Sought: a crystal, out of 10 crystals of space group F-43m, whose band gap is within 0.20 eV of 5.02 eV. Method: r2SCAN. Program: GPAW. One candidate per run. The calculations used structures previously relaxed with PBEsol.

Known mean atomic mass of the candidates:

| candidate | mean atomic mass (u) |
|---|---|
| Li2AuSb | 83.2 |
| Mg4TiSiO8 | 21.5 |
| Li2CuSb | 49.8 |
| ZnAl4CdO8 | 29.6 |
| Ga4CdSnO8 | 45.6 |
| AlCu2Ag | 65.5 |
| SiGeO4 | 27.5 |
| LaInPt4 | 172.3 |
| KBaNbSnO6 | 48.4 |
| BaCaZrTiO6 | 41.2 |

Earlier results for crystals of space group F-43m show that those with a higher mean atomic mass mostly have a smaller band gap. This guides the choice of candidates.

Run 1: Li2AuSb, band gap 0.00 eV.

The value is below the target. The next candidate, Mg4TiSiO8, has a lower mean atomic mass (21.5 u) and gives 5.20 eV.

This crystal satisfies the tolerance for the target value 5.02 eV, which ends the search after two runs.